**Finding the strain along [010] under uniaxial stress that gives ZrTiSi4 (Amm2) a target volume per atom**

Using VASP at the PBE level, we search for the strain along [010] under uniaxial stress that brings the volume per atom of ZrTiSi4 (Amm2) to 15.65 Å³ within 0.01 Å³. The accessible settings are limited to -1, -0.5, 0, +0.5 and +1 %.

A first calculation at +0.5 % returns 15.62 Å³. The value so far is too low. Since stretching a crystal usually gives it more volume, the next run uses +1 % and gives 15.66 Å³. Since this matches the target of 15.65 Å³ within the tolerance, no further runs are needed.